Finding the share of Cr replaced by W at which Cr (bcc) reaches the wanted mean nearest-neighbour distance

We want to know at which share of Cr replaced by W the mean nearest-neighbour distance of Cr (bcc) comes to 2.47 Å, give or take 0.01 Å. The calculations were done with PET-OMat-S in UPET. I should say that runs are possible at 0, 50, 75 and 100 % and at nothing in between.

I started at 50 %, which gave 2.62 Å. This is above the target, but a single run doesn't show which way to move. A second run at 100 % gave 2.76 Å. This was the wrong direction. Trying 0 % on the other side instead gave 2.47 Å. This result is close enough to 2.47 Å, so no further runs are needed. The search took three runs in total.